Which pressure brings the electronic permittivity of PbClF (P4/nmm) to 5.04? We accept results within 0.01. Each run is done with VASP at the PBEsol level. The list of possible settings is fixed: 0, 2, 4 and 6 GPa. Runs at other settings are not possible.

Run 1 is at 0 GPa and gives 4.81. The opening run used one end of the settings. Its value is below what we want. Only the settings on one side can help now. With 2 GPa, the result is 4.89. From a linear estimate, the target lies at about 5.8 GPa. We pick 6 GPa, the nearest available setting, and get 5.04. This value is close enough to the target of 5.04. The search took three runs.

The table below lists every run described above, in the order it was made.

| pressure (GPa) | electronic relative permittivity |
|---|---|
| 0 | 4.81 |
| 2 | 4.89 |
| 6 | 5.04 |